What pressure gives BaCaHf2O6 (P4/mmm) a lattice parameter a of 5.852 Å, within 0.005 Å? PBE calculations in the unnamed code provide the answer. The choice is limited to 0, 3, 6 and 9 GPa, since runs are possible only there.

A first run at 6 GPa yields 5.817 Å. 0 GPa comes next and gives 5.886 Å. It was chosen because the value so far is too low and pressure usually shortens the lattice parameters. A straight line through the last two runs reaches the target at about 3.0 GPa. The nearest available setting, 3 GPa, gives 5.850 Å. That is close enough to 5.852 Å. The search needed three runs in all.